Finding a crystal with a set maximum zone-centre phonon frequency without LO shift among crystals that contain caesium

Goal: find, among 8 crystals that contain caesium, a crystal whose maximum zone-centre phonon frequency without LO shift is 134.2 cm⁻¹ give or take 30.0 cm⁻¹. Method: SevenNet-l3i5, code: SevenNet, one crystal per run.

The following table collects the bulk modulus of the candidates from earlier calculations.

| candidate | bulk modulus (GPa) |
|---|---|
| CsNbO3 (P4mm) | 63.5 |
| Cs2Pb3Bi (R-3m) | 24.4 |
| CsLiCrO4 (F-43m) | 26.4 |
| Cs2RbCl3 (I4/mmm) | 9.1 |
| Cs2RbI3 (I4/mmm) | 8.0 |
| CsLaBi2O7 (P4/mmm) | 57.6 |
| CsKHCl (P4mm) | 15.6 |
| Cs2AuF4 (I4/mmm) | 27.1 |

For crystals that contain caesium, earlier results show a maximum zone-centre phonon frequency without LO shift that is mostly higher where the bulk modulus is higher. We let this guide which candidate to try. We begin with Cs2RbI3 and obtain 61.3 cm⁻¹. To bring the value up we choose a higher bulk modulus: CsKHCl has 15.6 GPa and gives 576.2 cm⁻¹. A linear estimate from the last two results points to a bulk modulus of about 9.1 GPa. The closest remaining candidate is Cs2RbCl3, at 9.1 GPa. It gives 125.2 cm⁻¹. This is close enough to the target of 134.2 cm⁻¹, and the search ends with this crystal after three runs.